MnTe (wurtzite): steering its density with the biaxial strain in the (10-10) plane

For MnTe (wurtzite), the goal is a density of 4.670 g/cm³, with a tolerance of 0.005 g/cm³. The setting to vary is the biaxial strain in the (10-10) plane, and each run is a SevenNet-0 calculation in SevenNet 0.13.0. The available runs cover -1, 0, +1 and +2 % and nothing in between.

The first run, at +1 %, gives 4.635 g/cm³.

So far the result is too low, and stretching a crystal usually lowers its density. That points the search toward -1 %, where the value becomes 4.697 g/cm³.

A linear estimate based on the last two runs lands at about -0.1 %, so the next run uses 0 %, the nearest available setting. It gives 4.673 g/cm³.

With the target reached within the tolerance, no further runs are needed. In total the search took three runs.